How the pressure sets the lattice parameter c of TiAl3 (I4/mmm)

The question is simple: for which pressure does the lattice parameter c of TiAl3 (I4/mmm) come to 8.431 Å, within a margin of 0.008 Å? Calculations with PET-OMAD-S in UPET 0.3.1 supply the answer. Only certain settings are open to the calculations here, namely 0, 1.5, 3, 4.5 and 6 GPa.

The first run, at 6 GPa, gives 8.395 Å.

So far the value is too low. Since pressure usually shortens the lattice parameters, the next setting to try is 3 GPa, which gives 8.472 Å.

If the last two results are joined by a straight line, the target lies at about 4.6 GPa. The nearest setting available, 4.5 GPa, gives 8.433 Å.

This falls within the tolerance of the target, and the search ends after three runs.